Crystals that contain aluminium: selection by band gap

This report covers a search among 11 crystals that contain aluminium for a band gap of 7.24 eV within 0.30 eV. Each candidate is calculated separately with HSE06 in the unnamed code. Structures used here come from an earlier relaxation with PBEsol.

The known mean atomic mass of each candidate is listed below.

| candidate | mean atomic mass (u) |
|---|---|
| Sc3Al2N5 (Immm) | 26 |
| La2YAlO6 (P4/mmm) | 49 |
| MnAlGe (P4/nmm) | 52 |
| ScAlO3 (R3c) | 24 |
| AlInCu2O4 (C2/m) | 42 |
| Ba2NbAlO6 (P4/mmm) | 49 |
| Al2O3 (Pbcn) | 20 |
| MnAl (CsCl type) | 41 |
| LaAl3O6 (P3m1) | 32 |
| AlN (wurtzite) | 20 |
| Al4GaSb5 (R3m) | 79 |

Guiding rule, from earlier results for crystals that contain aluminium: the mean atomic mass and the band gap mostly move in opposite directions, so a higher mean atomic mass points to a smaller band gap.

The first candidate is LaAl3O6. Its band gap comes out as 3.84 eV. Below target. The next candidate, Al2O3, has a lower mean atomic mass of 20 u and returns 7.41 eV. Al2O3 gives 7.41 eV, which is within tolerance. The search is complete after two runs.